### Finding the biaxial strain in the (0001) plane that gives GaInSb2 (R3m) the wanted minimum optical phonon frequency

We want to find the biaxial strain in the (0001) plane at which GaInSb2 (R3m) has a minimum optical phonon frequency of 51.51 cm⁻¹, give or take 0.80 cm⁻¹. To find it, we run PBE+D3(BJ) in CP2K. We can only run the calculation at a fixed set of settings, namely -2.4, -1.6, -0.8 and 0 %.

Our first setting is 0 %, and it gives 41.13 cm⁻¹. So the opening run was at the edge of the range, and it gave too low a value. There is no room to go further out, which means every remaining candidate is on one side. We take −0.8 % next and get 51.56 cm⁻¹. That is within the tolerance, so the search ends here, after two runs. If we interpolate between the runs, exactly 51.51 cm⁻¹ would come at about −0.796 %.